The search covers 11 crystals that contain strontium. For each candidate, UPET calculates the longitudinal speed of sound with PET-MAD-S 1.6. The target is 3.59 km/s, with a tolerance of 0.10 km/s. The search uses the known mean atomic mass of each candidate, given below.

```
candidate    structure  mean atomic mass (u)
SrCa3Zn2As4       Amm2                    64
SrLaBi            Imm2                   145
Sr2AlInSn2      P6_3mc                    92
RbSr2AsI2        P-6m2                    98
BaSr2Pt3Sb3        R32                   140
Sr3PbF8           C2/m                    52
SrCaPt10        P6/mmm                   173
SrHfB2C2         P-3m1                    52
SrSn2           P4_332                   108
Sr3P2O8           R-3m                    35
SrCl2         fluorite                    53
```

The choice of candidates is guided by earlier results for crystals that contain strontium. In these, the longitudinal speed of sound is mostly lower when the mean atomic mass is higher.

1. Candidate one is SrSn2. It yields 2.92 km/s.
2. The target is higher than this result. The next choice is Sr2AlInSn2, whose mean atomic mass is lower, at 92 u. It gives 3.75 km/s.
3. From the two latest results, a linear estimate puts the target at a mean atomic mass of 95 u. The next candidate is RbSr2AsI2, whose mean atomic mass is 98 u. The calculation gives 2.92 km/s.

The search ends without a match. The results so far and the search rule place the wanted mean atomic mass between 92 u and 98 u. None of the untried candidates has a value in that range. The closest result was for Sr2AlInSn2, with 3.75 km/s.